Here we have 12 crystals of three elements, and we want the one whose minimum direct gap is 3.812 eV, give or take 0.200 eV. The minimum direct gap of each candidate gets calculated with HSEsol in VASP, one after the other. For the structures, we used ones already relaxed with LDA, a separate method from the one used here.

The table gives the mean atomic mass for all the candidates, known beforehand.

| candidate | structure | mean atomic mass (u) |
|---|---|---|
| BaTiO3 | R3m | 47 |
| CsPbF3 | cubic perovskite | 79 |
| Zn4TeSe3 | Cm | 78 |
| In4Sb3P | P-43m | 107 |
| HfHg2Se4 | I-4 | 128 |
| CsICl2 | R-3m | 83 |
| In3Sb2As | I-4m2 | 110 |
| PbTiO3 | cubic perovskite | 61 |
| LaYO3 | P3m1 | 55 |
| BaZrO3 | cubic perovskite | 55 |
| NbAlO4 | P-4m2 | 31 |
| LiICl2 | R-3m | 51 |

So for crystals of three elements, earlier results say the mean atomic mass and the minimum direct gap mostly move in opposite directions. A higher mean atomic mass tends to mean a smaller minimum direct gap, and we pick on that basis.

The first candidate is LaYO3, and it gives 5.900 eV.

The value is too high. A crystal with a higher mean atomic mass is taken next, CsICl2 (83 u), and gives 3.624 eV.

So the search ends at CsICl2, with 3.624 eV, after two runs.